**Finding the biaxial strain in the (0001) plane at which BiSbTeSe2 (R3m) reaches a target strain normal to the plane**

At which biaxial strain in the (0001) plane does the strain normal to the plane of BiSbTeSe2 (R3m) reach 1.67 %, within 0.20 %? Runs with PBE+D3(BJ) in Quantum ESPRESSO answer this. The available settings are -1.5, -0.75, +0.75 and +1.5 %. No other setting can be run.

At +0.75 %, the first calculation gives -0.80 %. It is known that a crystal that is stretched in a plane usually gets thinner across it. Because the current value is too low, the next run used -0.75 % and obtained 0.85 %.

Drawing a straight line through the last two results puts the target near -1.50 %. The run at -1.5 %, the nearest setting, gives 1.67 %. Since the result is within the tolerance, the search ends.